Using ABINIT 10.8.3 with PBE, the band gap is calculated for one candidate at a time, to find which of 13 crystals that contain arsenic has a value of 0.817 eV, within 0.060 eV.

The table below lists the formation energy of each candidate, taken from earlier calculations.

| candidate | structure | formation energy (eV/atom) |
|---|---|---|
| MnPtAs | half-Heusler | -0.32 |
| Al3Ga2SbAs2P2 | Cm | -0.39 |
| GaIn2As2N | P3m1 | -0.04 |
| AlGaIn4As2P4 | Cm | -0.30 |
| Li2BiAsF12 | P-1 | -2.26 |
| AlGa6As5P2 | Cm | -0.39 |
| Al5Sb3As2 | I-4m2 | -0.27 |
| Al8As7P | Cm | -0.51 |
| AlGaAsN | P-6m2 | 0.19 |
| Ga8As7P | Cm | -0.36 |
| Ga4SbAsP2 | Cm | -0.30 |
| Al2Ga4As3P3 | Cm | -0.43 |
| Mg2AsCl | R3m | -0.84 |

For crystals that contain arsenic, previous calculations suggest that a higher formation energy usually goes together with a smaller value of the band gap. The search made use of this trend. GaIn2As2N is calculated first, with a result of 0.000 eV. Since the result is below the target, a crystal with a lower formation energy is chosen next. This is Al2Ga4As3P3, whose formation energy is -0.43 eV/atom, and it gives 0.974 eV. A linear estimate points to a formation energy of about -0.37 eV/atom. Among the remaining crystals, Ga8As7P is closest (-0.36 eV/atom). For it, 0.296 eV is found. The result lies below the target, so Al3Ga2SbAs2P2 is tried next, as its formation energy is lower (-0.39 eV/atom). It gives 0.787 eV. Since this lies within the tolerance, this crystal is the one being searched for.